Search among crystals that contain barium for a target elastic constant C44

Search over 10 crystals that contain barium for an elastic constant C44 of 83.82 GPa, within 3.00 GPa. Method: PBEsol. Program: the unnamed code. One candidate per run. Formation energy for each candidate, from earlier calculations:

| candidate | structure | formation energy (eV/atom) |
|---|---|---|
| BaMgGa | P4/nmm | -0.329 |
| Ba2GaSbO6 | P4/mmm | -2.240 |
| Ba2TaGaO6 | Fm-3m | -2.841 |
| BaSnO3 | cubic perovskite | -2.304 |
| Ba3ZnO | Pm-3m | -1.048 |
| BaAuSi2Ge | I4mm | -0.469 |
| Ba2AlOsS6 | Fm-3m | -1.043 |
| BaWO4 | I4_1/a | -2.700 |
| BaSrHfTiO6 | P4_2/mmc | -3.305 |
| BaSr3Sb2O | I4mm | -1.639 |

For crystals that contain barium, earlier results indicate that the elastic constant C44 is mostly lower where the formation energy is higher. The search uses this to decide which candidate to try.

The first candidate is Ba2TaGaO6. Its elastic constant C44 is 112.88 GPa. That is too high. So the next candidate has a higher formation energy: Ba2GaSbO6, with -2.240 eV/atom. It gives 102.78 GPa. A linear estimate from the last two results gives a formation energy of about -1.112 eV/atom. The nearest candidate left is Ba3ZnO (-1.048 eV/atom). Result: 16.02 GPa. That is too low. So the next candidate has a lower formation energy: BaSr3Sb2O, with -1.639 eV/atom. It gives 21.39 GPa. The search ended without a match after four runs. The results so far and the search rule place the wanted formation energy between -2.240 eV/atom and -1.639 eV/atom. None of the untried candidates falls in that range. The closest result was that of Ba2GaSbO6, with 102.78 GPa.